### Finding the strain along [010] under uniaxial stress that gives TiPd (Pmma) a chosen maximum zone-centre phonon frequency without LO shift

We want the strain along [010] under uniaxial stress at which TiPd (Pmma) has a maximum zone-centre phonon frequency without LO shift of 241 cm⁻¹. A deviation of up to 1 cm⁻¹ is acceptable. The calculations use r2SCAN in VASP 6.6.1. Only the settings 0, +1.5, +3 and +4.5 % are open to us.

The starting point is +4.5 %. There the value is 230 cm⁻¹. The search starts at the edge of the range of settings. That first value is already too low. So every remaining candidate lies on one side. Next comes +3 %. The result is 235 cm⁻¹. The last two runs define a straight line. That line hits the target at roughly +1.2 %. The run at +1.5 %, the nearest setting, gives 241 cm⁻¹. That result is close enough to the target of 241 cm⁻¹. The search stops here.